Adjusting share of Na replaced by Li to reach a target lattice parameter c for Na (hcp)

At which share of Na replaced by Li does the lattice parameter c of Na (hcp) reach 6.137 Å, within 0.050 Å? I answer this with r2SCAN calculations in GPAW. The workflow only runs at a fixed set of settings, so I can choose among 0, 33.3, 83.3 and 100 % and no other values.

At 100 %, the first calculation yields 5.070 Å. Because the first run, at the end of the range, gave a value that was too low, I could only move in one direction. I chose 33.3 % and obtained 5.790 Å. The straight line through the last two results crosses the target at about 1 %. At the nearest setting, 0 %, I get 6.153 Å. That is within the tolerance, so the search stops here.